The question here is which biaxial strain in the (100) plane gives ScTaPb2O6 (Amm2) a volume per atom of 14.70 Å³, within 0.04 Å³. We calculate the volume per atom with SevenNet-0+D3(BJ), using SevenNet. For this question, the available settings are 0, +1.5, +3 and +4.5 %, and we cannot compute any values in between.

The first run, at +1.5 %, gives 14.15 Å³. The current value is too low, and stretching a crystal usually gives it more volume. The next setting is therefore +3 %. It returns 14.42 Å³.

We fit a straight line to the last two runs and find the target at roughly +4.6 %. Running at +4.5 %, the nearest available setting, gives 14.69 Å³. This lies within the tolerance of the target, so the search ends after three runs.